### Share of S replaced by Se as a control on the lattice parameter a of YS (rock salt)

Our target is a lattice parameter a of 5.416 Å for YS (rock salt), within 0.010 Å. We vary the share of S replaced by Se and calculate each setting with LDA in VASP 6.6.1. We restrict the search to 0, 25, 50, 75 and 100 %, since these are the only settings at which a run is possible.

We begin at 50 %, which gives 5.539 Å. The value lies above the target. A single run gives no direction, so we add a second run at 100 %, which gives 5.648 Å. The change goes the wrong way. On the other side, at 25 %, we find 5.481 Å. That brings us closer without reaching the target. We go further, to 0 %, which gives 5.421 Å. With this value inside the tolerance, the search is complete after four runs.